### Finding the share of Pb replaced by Mg that gives PbS (rock salt) a target volume per atom

Runs with MACE-MPA-0 in MACE 0.3.16 are used to find the share of Pb replaced by Mg at which the volume per atom of PbS (rock salt) equals 19.22 Å³ within 0.60 Å³. Calculations are available only at the following settings: 0, 25, 50, 75 and 100 %.

The first run, at 75 %, gives 20.65 Å³.
The result exceeds the target. A second run at 50 %, needed to find the direction, yields 23.32 Å³.
The linear estimate from the last two runs is about 88 %. We take 100 %, the nearest setting available, and obtain 17.73 Å³.
No setting meets the tolerance. The target of 19.22 Å³ lies between the results for the neighbouring settings 75 % and 100 %, but neither is close enough. The nearer one is 75 %, with 20.65 Å³. A straight line between the two results reaches the target at about 87 %.